### Locating the strain along [010] under uniaxial stress at which FeTeSe (Pmn2_1) attains a given band gap

To establish the strain along [010] under uniaxial stress that gives FeTeSe (Pmn2_1) a band gap of 0.609 eV (tolerance 0.010 eV), a series of rSCAN calculations was performed with GPAW 26.7.0. Structural relaxation had been performed separately, using PBEsol, before the properties were calculated. Runs are available at -1.5, -0.75, 0, +0.75 and +1.5 % and at no other settings.

The first run was performed at 0 % and gave 0.576 eV. The result lies below the target. To establish the trend, a second point was calculated at +0.75 %, giving 0.528 eV. A linear estimate based on the last two runs places the target near -0.52 %. We therefore calculated at -0.75 %, the closest available setting, and obtained 0.628 eV. Although the target of 0.609 eV is bracketed by the results for -0.75 % and 0 %, two neighbouring settings, neither lies within the tolerance, so the search stops without a match. The closest result is 0.628 eV, obtained with -0.75 %. Interpolating linearly, the target would be reached at roughly -0.48 %.

The table below lists all runs described above in the order in which they were carried out.

| strain (%) | band gap (eV) |
|---|---|
| 0 | 0.576 |
| 0.75 | 0.528 |
| -0.75 | 0.628 |